# Finding the right strain along [010] under uniaxial stress for a target density of W3MoSe6S2 (Pm)

At what strain along [010] under uniaxial stress is the density of W3MoSe6S2 (Pm) equal to 8.392 g/cm³, within 0.010 g/cm³? We settle this with PBE+D3(BJ) calculations in GPAW. Calculations can be done at 0, +1.5, +3 and +4.5 % and at no other settings.

Our first calculation is at 0 %, and it gives 8.553 g/cm³. The current value is too high. From physics, stretching a crystal usually lowers its density, so the search moves on to +1.5 %. The result is 8.471 g/cm³. From a linear estimate, the target should lie near +2.9 %. The closest setting available is +3 %, giving 8.394 g/cm³. This lands close enough to 8.392 g/cm³, and we stop.